Finding a wanted minimum optical phonon frequency among crystals of space group Pm

Among 14 crystals of space group Pm, you look for a minimum optical phonon frequency of 29 cm⁻¹, with a tolerance of 4 cm⁻¹. The calculations run one by one in UPET 0.3.1 with PET-OMat-S. The following table shows, for each candidate, the bulk modulus that earlier calculations report.

```
candidate      bulk modulus (GPa)
ZrTiNi2Si4                  149.4
NiPt2IrSi4                  184.2
Hf3Ti2WN6                   266.3
ZrTi2CoSi4                  135.0
AlGa4In3Sb8                  41.0
Zn2Hg4Te3Se3                 39.2
In4Sb2AsP                    43.7
Pt8Si3Ge                    171.7
Ni2PtIrSi2Ge2               159.6
Ti3CoNi4Si4                 172.3
ZnCu3Se3S                    67.5
Hg2Pb2Se3S                   37.1
Pt3RuSiGe3                  159.5
GaB3Sb2AsP                   92.0
```

Earlier results for crystals of space group Pm show that a higher bulk modulus mostly goes with a higher minimum optical phonon frequency. We use this to choose the next candidate.

For ZrTiNi2Si4, the first candidate, you obtain 117 cm⁻¹. That is too high, so the next candidate has a lower bulk modulus: Zn2Hg4Te3Se3, with 39.2 GPa. It gives 15 cm⁻¹. From a linear estimate, the target sits at a bulk modulus of about 54.3 GPa. In4Sb2AsP, with 43.7 GPa, is the nearest candidate left and gives 39 cm⁻¹. Since the value exceeds the target, AlGa4In3Sb8 comes next, with a lower bulk modulus of 41.0 GPa. It gives 29 cm⁻¹. That matches the target of 29 cm⁻¹, and the search ends after four runs.